Candidates from a set of 12 crystals of space group P4/mmm that contain nitrogen are calculated in turn, with PBEsol in VASP, until one has a density within 0.2 g/cm³ of 12.9 g/cm³. The mean atomic mass of each candidate is already known and is listed below.

\begin{tabular}{lr}
\hline
candidate & mean atomic mass (u) \\
\hline
CaMg2BiN & 62 \\
Hf5TiN6 & 85 \\
Sr6CSN2 & 60 \\
TiMoN2 & 43 \\
AlBiN2 & 66 \\
HfNbN2 & 75 \\
ScInCo6N2 & 54 \\
Ti3CrN4 & 31 \\
NbAlCN & 36 \\
ZrInN2 & 59 \\
HfVCN & 64 \\
Mn2Co2N & 48 \\
\hline
\end{tabular}

Among crystals of space group P4/mmm that contain nitrogen, a higher mean atomic mass has mostly gone with a higher density in earlier results. The choice of candidates follows this.

The search starts with NbAlCN, which gives 6.0 g/cm³. This is too low, so a crystal with a higher mean atomic mass is next: HfNbN2, with 75 u. It gives 11.4 g/cm³. The value lies below the target. Next comes Hf5TiN6, which has a higher mean atomic mass, namely 85 u, and gives 12.8 g/cm³. This crystal fulfils the condition. The search ends after three runs.